### Search over strain along [010] under uniaxial stress for a given uniaxial stress of Fe4Co3Ni (Cmmm)

The question is which strain along [010] under uniaxial stress brings the uniaxial stress of Fe4Co3Ni (Cmmm) to 0.824 GPa, with a tolerance of 0.090 GPa. It is answered with MEAM calculations in LAMMPS 22 Jul 2025. The available settings are limited to -1.5, -0.75, +0.75 and +1.5 %.

The initial run is at -1.5 %. It gives -0.938 GPa. The next run uses +0.75 % and gives 0.399 GPa. It was chosen because the value so far is too low and more stretching needs more tensile stress. From a straight line through the two latest points, the target lies at about +1.47 %. At +1.5 %, the nearest setting, the result is 0.767 GPa. The run at +1.5 % gives 0.767 GPa, which meets the target of 0.824 GPa after three runs.